We screen 11 crystals of space group Cmmm for a mean nearest-neighbour distance of 2.43 Å, with a tolerance of 0.05 Å. Each calculation uses WC in SIESTA and treats a single candidate.

Each candidate is listed with its known mean atomic mass.

<table>
<tr><th>candidate</th><th>mean atomic mass (u)</th></tr>
<tr><td>Na2ScTe2F</td><td>60.86</td></tr>
<tr><td>ZrTiS4</td><td>44.56</td></tr>
<tr><td>W2MoSe9</td><td>97.86</td></tr>
<tr><td>LaTaO4</td><td>63.98</td></tr>
<tr><td>InTl2Br3</td><td>127.22</td></tr>
<tr><td>InTl2I3</td><td>150.71</td></tr>
<tr><td>Pb4TeSe3</td><td>149.16</td></tr>
<tr><td>WMo</td><td>139.90</td></tr>
<tr><td>BaSr2Hf3O9</td><td>66.14</td></tr>
<tr><td>InTl2Cl3</td><td>104.99</td></tr>
<tr><td>Ta5NbC6</td><td>89.14</td></tr>
</table>

Earlier results for crystals of space group Cmmm show that a higher mean atomic mass mostly goes with a larger mean nearest-neighbour distance. This trend guides the choice of candidates.

The search begins with Pb4TeSe3. Its mean nearest-neighbour distance is 3.08 Å. Since the value is above the target, we try InTl2Cl3, with a lower mean atomic mass of 104.99 u. This gives 3.25 Å. InTl2Cl3 departs from the expected trend. Its result lies further from the target. Other factors besides the mean atomic mass must matter. Since the value is above the target, we try Na2ScTe2F, with a lower mean atomic mass of 60.86 u. This gives 2.59 Å. A straight line through the last two results puts the target at a mean atomic mass of about 50.16 u. Among the remaining candidates, ZrTiS4 comes nearest, at 44.56 u. It gives 2.43 Å. This lies within the tolerance, so this crystal is the one looked for.